To find the share of Ga replaced by Al that brings the lattice parameter a of Ga4SbAs2P (Cm) to 13.4504 Å within 0.0030 Å, a series of PBEsol calculations was run in the unnamed plane-wave code. Calculations are, however, available only at 0, 25, 50, 75 and 100 %, so the answer must be drawn from these settings alone.

At 0 %, the calculation yields 13.4058 Å. 50 % is taken next, because the first run, made at the outermost setting, returned a value that was too low and so left only one direction open. The value at 50 % is 13.4418 Å.

The direction was correct and the distance insufficient. A run at 100 %, further along, gives 13.4628 Å. A straight line through the last two runs reaches the target at about 70 %. The nearest available setting is 75 %, which gives 13.4506 Å. This agrees with the target of 13.4504 Å to within the tolerance, and the search ends after four runs.